# Screening crystals with the Heusler structure that contain aluminium for a target longitudinal speed of sound

The longitudinal speed of sound of 13 crystals with the Heusler structure that contain aluminium is to be calculated with PBEsol in VASP, one candidate at a time, until one meets 3.955 km/s within 0.100 km/s. The volume per atom of each candidate is known from earlier calculations and is listed in the following table.

```
candidate  volume per atom (Å³)
TiAlRu2                    13.7
TaAlRu2                    14.4
NbAlRu2                    14.3
TiAlNi2                    12.4
AlOs2Mo                    14.2
ZrAlCu2                    14.7
CrAlFe2                    11.0
LiAlAu2                    14.9
BeAlCo2                    10.0
Lu2MgAl                    22.4
AlGaRu2                    13.3
NbAlFe2                    12.5
AlFe2Sn                    13.0
```

Earlier results for crystals with the Heusler structure that contain aluminium show that those with a larger volume per atom mostly have a lower longitudinal speed of sound, and this guided the choice of candidates.

1. The first candidate is NbAlFe2, whose longitudinal speed of sound comes out as 7.296 km/s.
2. With the result too high, the search moves to Lu2MgAl, whose volume per atom of 22.4 Å³ is larger, and obtains 3.932 km/s.

This crystal therefore meets the target of 3.955 km/s, which completes the search after two runs.